For 15 films with (001) faces, the electron affinity is not yet known. The crystal that reaches 2.300 eV, within 0.100 eV, is located by calculating the candidates successively with optB88-vdW in CP2K 2026.2. These calculations start from structures that had been relaxed with PBEsol.

Listed below is the band gap of each candidate, as found in earlier calculations.

| candidate | crystal structure | film | band gap (eV) |
|---|---|---|---|
| Al2Si2O7(001) | C2/c | 13.2 Å | 4.877 |
| Bi2O3(001) | P-42_1c | 11.1 Å | 1.823 |
| NbGaO4(001) | C2/m | 12.6 Å | 3.347 |
| Li2CO3(001) | C2/c | 8.4 Å | 5.160 |
| CsTlCl2(001) | – | 14 Å, Tl at the surface | 3.410 |
| TiGeO4(001) | P2_1/c | 7.4 Å | 1.877 |
| CsAgCl2(001) | – | 14 Å, Ag at the surface | 2.109 |
| TaAlTeO3(001) | – | 10 Å, Te at the surface | 0.202 |
| CsCl(001) | – | 14 Å, Cs at the surface | 4.632 |
| Ba2Cl3F(001) | – | 9 Å, F at the surface | 4.700 |
| BaCl2(001) | – | 9 Å, Cl at the surface | 5.162 |
| ScInO3(001) | C2/m | 19.7 Å | 2.767 |
| CsRbCl2(001) | – | 14 Å, Rb at the surface | 4.533 |
| TaAlO4(001) | – | 10 Å, O at the surface | 3.080 |
| Ba2BrCl3(001) | – | 9 Å, Br at the surface | 4.946 |

Within films with (001) faces, earlier calculations show that a smaller electron affinity mostly accompanies a larger band gap. Candidates are chosen with this in mind.

The search begins with BaCl2(001). Its electron affinity is calculated to be 1.939 eV. Being too low, this result points to a crystal with a smaller band gap. The choice falls on Al2Si2O7(001) (4.877 eV), which yields 2.245 eV. This crystal is the one sought, and the search concludes after two runs.